### A crystal with the wanted band gap among films that contain aluminium

Here is how I searched 10 films that contain aluminium for a band gap of 0.9 eV, within 0.1 eV. The runs used PBEsol in GPAW, one candidate at a time.

Below is what earlier calculations give for the mean nearest-neighbour distance of each candidate.

```
candidate        crystal structure    film  mean nearest-neighbour distance (Å)
AlGa2As3(010)                   Cm  18.1 Å                                 2.45
Al2GaAs3(100)                 Imm2   6.0 Å                                 2.45
Al3NiRu2(100)                 Cmmm   4.1 Å                                 2.51
YAl(110)                 CsCl type  10.1 Å                                 3.07
AlIr(110)                CsCl type   8.5 Å                                 2.54
YVAl6(100)                    I4mm   8.0 Å                                 2.69
Al2InSbAs2(010)               Imm2   4.2 Å                                 2.49
AlInO3(100)                   C2/m  18.9 Å                                 1.85
Al2S3(0001)                   R-3c   8.2 Å                                 2.36
AlWAs(110)                    I4mm   4.6 Å                                 2.55
```

Earlier results for films that contain aluminium show that those with a larger mean nearest-neighbour distance mostly have a smaller band gap. I used that to pick the next candidate.

1. I started with Al3NiRu2(100), which gave 0.0 eV.
2. That is too low, so I picked a crystal with a smaller mean nearest-neighbour distance: Al2S3(0001), at 2.36 Å. It gave 2.4 eV.
3. The result was above the target. So I went to a larger mean nearest-neighbour distance and chose Al2InSbAs2(010) (2.49 Å). That gave 1.0 eV.

This one fits, so I stopped here.